The question is which of 10 crystals of the Cu3Au type reaches a Young's modulus of 84.92 GPa, give or take 6.00 GPa. Each candidate gets its own PET-MAD-S 1.6 calculation in UPET 0.3.1. Here is the mean nearest-neighbour distance of each candidate, from earlier calculations:

```
candidate  mean nearest-neighbour distance (Å)
Ag3Pd                                   2.8712
AuSn3                                   3.2342
Ag3Sn                                   2.9949
Cu3Ag                                   2.6380
ZnPt3                                   2.7542
ZrCd3                                   3.0995
Al3Cu                                   2.7375
YSn3                                    3.3229
YIn3                                    3.2618
TaRh3                                   2.7351
```

Looking at earlier results for crystals of the Cu3Au type, we see that a larger mean nearest-neighbour distance usually comes with a lower Young's modulus. That tells us where to look.

We start with ZnPt3, and its Young's modulus comes out at 184.69 GPa. Since the result is above the target, we pick Ag3Sn with its larger mean nearest-neighbour distance of 2.9949 Å. That gives 46.59 GPa. A linear estimate from the last two runs points to a mean nearest-neighbour distance of around 2.9281 Å. So next is Ag3Pd, at 2.8712 Å, and the result is 83.87 GPa. So the search stops here: this crystal is the one, found after three runs.